# How I found the biaxial strain in the (0001) plane for a chosen net spin moment per atom in Fe3Co4Ni2Si3 (P-3m1)

I wanted to find the biaxial strain in the (0001) plane at which Fe3Co4Ni2Si3 (P-3m1) has a net spin moment per atom of 1.160 μB, give or take 0.004 μB, and used PBE in VASP to get there. For this I'm restricted to runs at -2, -1, 0, +1 and +2 %.

First I tried 0 %. That gives 1.110 μB.

This is below the target, but one run isn't enough to know where to go, so the second run was at −1 %, giving 1.090 μB.

The straight line through the last two results hits the target around +2.5 %. The closest setting is +2 %, and that gives 1.169 μB.

The target falls between 0 % and +2 %. At +1 %, between them, I get 1.148 μB.

So the search ends without a match. The neighbours +1 % and +2 % straddle 1.160 μB, and neither is close enough. I would report +2 %, which gave 1.169 μB, and note that a linear estimate places the target near +1.6 %.